### Searching crystals that contain germanium for a target effective electron mass

Which of 8 crystals that contain germanium has an effective electron mass of 0.13 mₑ, within 0.02 mₑ? I calculate the effective electron mass with LDA in SIESTA, one candidate at a time. Before these calculations, the structures were relaxed with r2SCAN+rVV10. I list below the minimum direct gap of each candidate, as known from earlier calculations.

\begin{tabular}{lr}
\hline
candidate & minimum direct gap (eV) \\
\hline
Sr2GeSnF8 (P4mm) & 3.650 \\
Ge3SnO6 (R3) & 3.131 \\
GeH4 (P2\_12\_12\_1) & 5.581 \\
GeBiSbTe4 (C2/m) & 0.485 \\
Y2Ge2Te5 (P-3m1) & 0.961 \\
GeBi3SbTe7 (P3m1) & 0.475 \\
Ca2GeSnF8 (P4mm) & 3.722 \\
Mg2ZnGe3O6 (Pm) & 1.780 \\
\hline
\end{tabular}

I chose candidates with this in mind: among crystals that contain germanium, earlier results show that the effective electron mass is mostly larger where the minimum direct gap is larger. Starting with Sr2GeSnF8, I obtain an effective electron mass of 0.73 mₑ. To bring the value down, I pick GeBi3SbTe7, with a smaller minimum direct gap (0.475 eV), and get 0.12 mₑ. GeBi3SbTe7 gives 0.12 mₑ and so meets the target of 0.13 mₑ, after two runs in all.